**Determination of the strain along [001] under uniaxial stress that yields a prescribed minimum direct gap in ZrHfO4 (P-4m2)**

A sequence of runs with PBEsol in VASP is carried out to identify the strain along [001] under uniaxial stress at which the minimum direct gap of ZrHfO4 (P-4m2) equals 4.325 eV within 0.020 eV. The settings considered here are restricted to -3, -2, -1 and 0 %.

A first calculation at −2 % gives 4.074 eV. As the value lies below the target and one run alone does not indicate the trend, −1 % is tried next, giving 4.208 eV.

A linear estimate from the last two runs places the target near −0.1 %. The closest setting available is 0 %, and it yields 4.322 eV. This lies within the tolerance, and the search was concluded after three runs.